This search targets a density of 5.345 g/cm³, within 0.040 g/cm³, for SnSbCl (P3m1), varying the pressure. All runs use rVV10 in VASP. Runs can be performed at 0, 2, 4 and 6 GPa, and at no other setting.

At 0 GPa, the first run yields 4.845 g/cm³. It is known that pressure raises the density. As the value was too low, the search moved to 2 GPa, and the result was 5.124 g/cm³.

From a straight line through the two latest runs, the target lies at about 3.6 GPa. The nearest setting available is 4 GPa. It gives 5.359 g/cm³. This lies within the tolerance of the target value, and the search ends here.

The table below lists all runs described above, in the order in which they were made.

```
pressure (GPa)  density (g/cm³)
0                         4.845
2                         5.124
4                         5.359
```